The search covers 10 crystals that contain magnesium, with a target elastic constant C11 of 103.8 GPa and a tolerance of 5.0 GPa. The elastic constant C11 of one candidate at a time is calculated with PET-MAD-S 1.6 in UPET.

The mean nearest-neighbour distance of each candidate is known from earlier calculations and is listed below.

| candidate | mean nearest-neighbour distance (Å) |
|---|---|
| Ca3MgC4N8 (R-3m) | 1.5134 |
| SrMgF4 (R-3m) | 2.1825 |
| LiMgAgSn (F-43m) | 2.8910 |
| MgCu2PbTe4 (I-4) | 2.6518 |
| Mg3BN3 (P4/mmm) | 1.7526 |
| Ba2MgCl6 (P-3m1) | 2.8550 |
| Li6MgI8 (Fm-3m) | 2.9651 |
| MgAg4Sb2 (R-3m) | 2.8845 |
| Mg6As3P (R-3m) | 2.6133 |
| Mg2Cu2AsP (P-6m2) | 2.4864 |

Earlier results for crystals that contain magnesium show that a larger mean nearest-neighbour distance mostly comes with a lower elastic constant C11. This trend guides the choice of candidates.

First, Mg3BN3 is calculated. Its elastic constant C11 is 276.2 GPa.

The value lies above the target, so Li6MgI8, whose mean nearest-neighbour distance is larger at 2.9651 Å, is calculated next. It gives 33.5 GPa.

From a straight line through the last two results, the target corresponds to a mean nearest-neighbour distance of about 2.6139 Å. The nearest candidate left is Mg6As3P, with 2.6133 Å. It gives 103.9 GPa.

This crystal therefore meets the criterion, and the search stops after three runs.